Using PBEsol in GPAW, I searched for the share of Al replaced by In at which YAlN2 (P3m1) has a formation energy of −0.93 eV/atom, with a tolerance of 0.03 eV/atom. It should be said that runs could only be carried out at 0, 33.3, 66.7 and 100 %, and no intermediate settings were considered.

The first run, at 100 %, gives −0.80 eV/atom. The first run used the setting at one end of the available range, and the value it gave was too high. This meant that only the settings on one side of it were left to try, so the next run used 66.7 %, which gave −0.95 eV/atom. This meets the target: at 66.7 % the value is −0.95 eV/atom, after two runs in total.